### Tuning the lattice parameter a of Pb2TeSe (Pmmm) through the share of Se replaced by S

The lattice parameter a of Pb2TeSe (Pmmm) should come to 4.506 Å, within 0.005 Å. I searched for the share of Se replaced by S that does this, using PET-OMat-S in UPET. Keep in mind that the settings are limited to 0, 33.3, 66.7 and 100 %.

At 33.3 %, the result was 4.472 Å. The value was too low. With one point I didn't know the direction, so I tried 66.7 %. That gave 4.454 Å. The value moved away from the target, so I turned around. A run at 0 % gave 4.508 Å. This lies within the tolerance of the target. The search took three runs.